## Crystals that contain bismuth: looking for a chosen maximum zone-centre phonon frequency without LO shift

Which of 15 crystals that contain bismuth has a maximum zone-centre phonon frequency without LO shift of 707 cm⁻¹, within 20 cm⁻¹? We calculate the maximum zone-centre phonon frequency without LO shift one candidate at a time with LDA in SIESTA.

Earlier calculations give the mean nearest-neighbour distance of each candidate, listed below.

| candidate | structure | mean nearest-neighbour distance (Å) |
|---|---|---|
| AgBiPI | R3m | 2.777 |
| GaCu2BiO4 | P-3m1 | 1.902 |
| Bi2S3 | R-3m | 2.783 |
| Sr2TaBiO6 | P4/mmm | 2.209 |
| Ca2BiI | P3m1 | 3.074 |
| BiTe | rock salt | 3.194 |
| Ge2Bi2Se5 | P-3m1 | 2.828 |
| TlBiS2 | R-3m | 2.898 |
| MgBi | WC type | 3.119 |
| PbBiClO2 | Cmcm | 2.476 |
| CuBiPI | R3m | 2.696 |
| LiBiO3 | R-3c | 1.933 |
| BiTeF | P6_3mc | 2.686 |
| Bi3Sb | Pm | 3.020 |
| TlBiSe2 | R-3m | 3.010 |

In earlier results for crystals that contain bismuth, the ones whose mean nearest-neighbour distance is larger mostly have a maximum zone-centre phonon frequency without LO shift that is lower, so the mean nearest-neighbour distance is a useful guide here. Our first calculation is for Ge2Bi2Se5 and gives 192 cm⁻¹. That is too low, so a crystal with a smaller mean nearest-neighbour distance is next: GaCu2BiO4, whose mean nearest-neighbour distance is 1.902 Å. It gives 713 cm⁻¹. So this is the one, and no further candidates need checking.